We want the longitudinal speed of sound of CaO (rock salt) to equal 7.3 km/s, within 0.1 km/s. The setting we vary is the share of Ca replaced by Zn. Each run is a PET-OMAD-S calculation in UPET. Keep in mind that only a few settings are available. They are 0, 25, 75 and 100 %.

First we try 75 %. We obtain 6.8 km/s. The target is higher than this. With only one run, the direction is unknown. So we also calculate at 0 %, which yields 7.8 km/s. A straight line through the two latest points crosses the target at roughly 38 %. So we go to 25 %, the nearest setting. This gives 7.3 km/s. The target is reached at 25 %. The calculated value there is 7.3 km/s. We used three runs in total.